Among crystals that contain indium, a crystal with the wanted transverse speed of sound

We search 13 crystals that contain indium for a transverse speed of sound of 2.23 km/s, within 0.07 km/s, and calculate the transverse speed of sound for one candidate at a time with PET-MAD-S 1.6 in UPET.

Before the search, we collect the known mean atomic mass of every candidate in a table.

| candidate | structure | mean atomic mass (u) |
|---|---|---|
| Al3InSb2AsP | Pmm2 | 68.1 |
| In3AsPN | P3m1 | 77.4 |
| Al2InBi2As | Cm | 110.3 |
| Y2GaIn3N6 | Cm | 56.3 |
| GaIn3Sb2P2 | Cmm2 | 90.0 |
| GaIn2N3 | P3m1 | 56.9 |
| In4P3N | P-43m | 70.8 |
| Li3In | Fm-3m | 33.9 |
| Sr2VInO6 | P4/mmm | 43.7 |
| Al2InB3N6 | Cm | 23.8 |
| Al5In2AsP6 | Cm | 44.7 |
| ScInTe2 | R-3m | 103.7 |
| InAlSb2 | R3m | 96.3 |

Among crystals that contain indium, a higher mean atomic mass mostly goes with a lower transverse speed of sound, according to earlier results. This guides which candidate I pick next. Our first calculation treats In3AsPN and gives a transverse speed of sound of 2.34 km/s. This is above the target, so we pick a crystal with a higher mean atomic mass next: InAlSb2, with a mean atomic mass of 96.3 u. It gives 2.13 km/s. Drawing a straight line through the last two points, we find the target at a mean atomic mass of roughly 87.3 u. We choose GaIn3Sb2P2, whose mean atomic mass of 90.0 u lies closest, and obtain 2.25 km/s. The search stops here, after three runs, because this crystal meets the target closely enough.